## Finding the strain along [001] under uniaxial stress that gives InSb (zinc blende) a chosen mean nearest-neighbour distance

Wanted is the strain along [001] under uniaxial stress at which the mean nearest-neighbour distance of InSb (zinc blende) comes to 2.8356 Å, give or take 0.0005 Å. The answer comes from calculations with PBE+D3(BJ) in VASP. Runs are possible only at -2, -1, 0, +1 and +2 %.

The first run, at 0 %, gives 2.8339 Å.

So far the value is too low. It is known that stretching a crystal usually moves its atoms apart. This points to +1 % as the next setting. The result is 2.8366 Å. The settings 0 % and +1 % are neighbours. The target 2.8356 Å lies between their results. Neither result is within the tolerance. The closest is +1 %, with 2.8366 Å. A straight line between the two results reaches 2.8356 Å at about +0.6 %.